## Search over share of Si replaced by Ge for a chosen shear modulus of Si (diamond)

This search looks for the share of Si replaced by Ge at which the shear modulus of Si (diamond) hits 60.99 GPa to within 0.70 GPa, using PBE as implemented in VASP. Calculations can be done at 0, 12.5, 50 and 87.5 %, and at no other setting.

Our first setting is 87.5 %. It gives 45.31 GPa.

The first run sat at one end of the available range and came out too low, so only settings on one side remain. The next run uses 12.5 % and gives 61.00 GPa.

That meets the target: at 12.5 % the result is 61.00 GPa, after two runs in total.